At what strain along [110] under uniaxial stress does the uniaxial stress of CsRbZrCl6 (F-43m) reach 0.090 GPa, to within 0.020 GPa? We answer this with PBE calculations in VASP. Since calculations could be done at -1.6, -0.8, +0.8 and +1.6 % only, the question must be answered among these values.

The search opens with a run at +1.6 %, which gives 0.173 GPa. The value so far is too high. Since more stretching needs more tensile stress, the next setting to try is -0.8 %, which gives -0.102 GPa.

A linear estimate based on the last two results gives about +0.88 %. The closest setting available is +0.8 %, and there the result is 0.090 GPa. This is within the tolerance, so the search ends here.